A target band gap among crystals of space group Pm

Among 10 crystals of space group Pm, which one reaches a band gap of 1.93 eV within 0.10 eV? The band gap is calculated for a single candidate at a time, using PBE in CP2K. We took the crystal structures as relaxed beforehand with PBEsol.

The mean atomic mass needs no new calculation. The values for all candidates are these:

```
candidate     mean atomic mass (u)
Ti4Nb4Si5Ge3                 57.59
MgZn4Cd3O8                   46.94
MnNiB2P2                     32.87
HfTiW2Si4                    88.30
Al10Sb3As2P5                 46.99
ZrHfSiGe                     92.61
BaCaSn2O6                    51.08
Fe3Ni5                       57.62
AlGaInB5N8                   23.60
RbLiH2O2                     21.07
```

To choose the next candidate, we rely on a trend seen in earlier results for crystals of space group Pm: a higher mean atomic mass mostly comes with a smaller band gap.

1. We start with MnNiB2P2, which gives 0.00 eV.
2. The result is below the target, so we pick a crystal with a lower mean atomic mass. RbLiH2O2, at 21.07 u, gives 3.06 eV.
3. Drawing a straight line through the last two points, we expect the target at a mean atomic mass of roughly 25.43 u. AlGaInB5N8, with 23.60 u, is nearest among those left. Its result is 2.63 eV.

No untried candidate has a mean atomic mass between 23.60 u and 32.87 u, which is where the results so far and the search rule place the wanted crystal. The search therefore closes here, after three runs, with AlGaInB5N8's 2.63 eV as the closest result.